Here the search runs over 9 crystals of space group P3m1. The aim is a minimum direct gap of 2.803 eV, within 0.100 eV, and each candidate is calculated separately with LDA in CP2K.

The table below lists the volume per atom of each candidate, as known from earlier calculations.

| candidate | volume per atom (Å³) |
|---|---|
| Si3SnC4 | 11.32 |
| AlGa2Sb3 | 27.98 |
| Al3Ga2BN6 | 9.80 |
| CdPbI4 | 36.52 |
| Mg2TeS | 27.37 |
| Bi5AsTe3Se3 | 29.33 |
| Al2GaB3P6 | 15.38 |
| Zn2HgSeS2 | 21.66 |
| SnC | 15.23 |

Earlier results for crystals of space group P3m1 show that those with a larger volume per atom mostly have a smaller minimum direct gap. This guides the choice of the next candidate.

First we calculate AlGa2Sb3, which gives 0.361 eV. This is too low, so the next candidate should have a smaller volume per atom: Al3Ga2BN6, with a volume per atom of 9.80 Å³. It gives 3.246 eV. A straight line through the last two results puts the target at a volume per atom of about 12.59 Å³. Of the remaining candidates, Si3SnC4 comes nearest, at 11.32 Å³, and it gives 2.787 eV. This crystal is therefore the one we were looking for.